The task is to find the shear strain between [1-100] and [0001] that brings the minimum direct gap of Ge (P6_3/mmc) to 0.543 eV, within 0.002 eV. Each run is an mBJ calculation in VASP. These calculations use structures that were relaxed with PBEsol. Runs are available only at 0, +1.12, +2.25 and +3.38 %.

At 0 %, the first run yields 0.599 eV. The first run used an extreme setting. Its value is too high. Only settings on one side remain. The next run uses +1.12 %. It gives 0.543 eV. The result is close enough to 0.543 eV. The search is complete after two runs.